**Shortest interatomic distance of CuI (zinc blende) as a function of uniaxial strain along z**

At which uniaxial strain along z does the shortest interatomic distance of CuI (zinc blende) reach 2.625 Å, to within 0.001 Å? Calculations with r2SCAN in the unnamed plane-wave code answer this. Runs are possible only at 0, +0.5, +1.5 and +2 %.

Starting at +1.5 %, the value comes out at 2.621 Å. The value so far is too low. Since stretching a crystal usually moves its atoms apart, the next setting is +2 %, on the side this points to. It gives 2.625 Å. This lies close enough to the target of 2.625 Å, and the search stops after two runs.